A hunt through crystals of space group Cmmm for a given minimum direct gap

This search runs through 12 crystals of space group Cmmm, one r2SCAN+rVV10 calculation in the unnamed code at a time, until a minimum direct gap of 3.53 eV, within 0.10 eV, turns up. Earlier work has calculated the formation energy for all candidates. The table lists them.

| candidate | formation energy (eV/atom) |
|---|---|
| La4TeSO4 | -3.38 |
| Mg3ZnO4 | -2.67 |
| CaZr2PbO6 | -3.15 |
| Ba4SrZr5O15 | -3.66 |
| LiBiBr2Cl2 | -1.40 |
| Bi4TeSO4 | -1.05 |
| BaCaZr2O6 | -3.58 |
| Ba4Zr5SnO15 | -3.44 |
| Ba4Zr5PbO15 | -3.48 |
| SiSn2PbO8 | -1.89 |
| RbKAl2Cl8 | -1.93 |
| YSc4GaN6 | -1.80 |

Earlier data on crystals of space group Cmmm suggest that the formation energy and the minimum direct gap move apart: a higher formation energy mostly comes with a smaller minimum direct gap. The choice of candidates follows this. The search starts with YSc4GaN6. Its minimum direct gap is 0.74 eV. To raise the value, we try Ba4SrZr5O15, with a formation energy of -3.66 eV/atom, which is lower. It returns 3.90 eV. The last two results, joined by a straight line, suggest a formation energy of about -3.44 eV/atom. Among those left, Ba4Zr5SnO15 (-3.44 eV/atom) fits best. Its result is 3.50 eV. With that, the search finds its crystal and ends.